# A search among crystals of space group Pmc2_1 for a chosen band gap

Among 9 crystals of space group Pmc2_1, I looked for one with a band gap of 0.65 eV, within 0.05 eV, calculating the band gap with LDA in Quantum ESPRESSO 7.5 for one candidate at a time. All structures had first been relaxed with rev-vdW-DF2, and the calculations were made on those.

The table below lists the mean atomic mass of each candidate, which was known beforehand:

| candidate | mean atomic mass (u) |
|---|---|
| WMoO6 | 47.0 |
| PbSnS2 | 97.5 |
| GePbS2 | 86.0 |
| GeSnTe2 | 111.6 |
| Ge2SeS | 64.1 |
| GeSnSe2 | 87.3 |
| WO2F2 | 50.8 |
| GeSnS2 | 63.9 |
| Sn2PI | 98.8 |

In earlier results for crystals of space group Pmc2_1, the mean atomic masses and band gaps mostly move in opposite directions, a higher mean atomic mass going with a smaller band gap. I used this when choosing among the candidates. The first candidate was WO2F2, for which the band gap came out as 2.06 eV. To bring the value down, the next crystal needed a higher mean atomic mass. I took Sn2PI, with 98.8 u, and the result was 0.00 eV. A straight line through the last two results puts the target at a mean atomic mass of about 83.7 u. Of the candidates left, GePbS2 comes nearest, at 86.0 u, and it gave 0.97 eV. On a straight line through the two latest results, the target corresponds to a mean atomic mass of about 90.2 u. Among the remaining crystals, GeSnSe2 is closest at 87.3 u. It gave 0.53 eV. I regret that the search ended without finding a crystal that meets the requirement. By the rule that guided it and by the results obtained, the mean atomic mass of the wanted crystal should fall between 86.0 u and 87.3 u. No untried candidate lies in that interval. Of all the crystals computed, GeSnSe2 came closest, with 0.53 eV.